At what pressure does the Fermi velocity of CoSi2 (fluorite) reach 7.88 ×10⁵ m/s, to within 0.02 ×10⁵ m/s? We answer this with calculations using PBEsol in Quantum ESPRESSO. The set of available settings is limited to 0, 3, 6 and 12 GPa.

Starting at 0 GPa, we obtain 7.56 ×10⁵ m/s.

At the extreme setting the value is too low. With no setting further out to try, the search has to continue on the opposite side, and 3 GPa is the next candidate. Its result is 7.66 ×10⁵ m/s.

A linear estimate from the last two runs puts the target at about 9.6 GPa. The nearest setting we can use is 12 GPa, giving 7.89 ×10⁵ m/s.

The target of 7.88 ×10⁵ m/s is met within the tolerance, and the search ends here.

The following table gathers the runs described above, listed in the order they were done.

| pressure (GPa) | mean Fermi velocity (×10⁵ m/s) |
|---|---|
| 0 | 7.56 |
| 3 | 7.66 |
| 12 | 7.89 |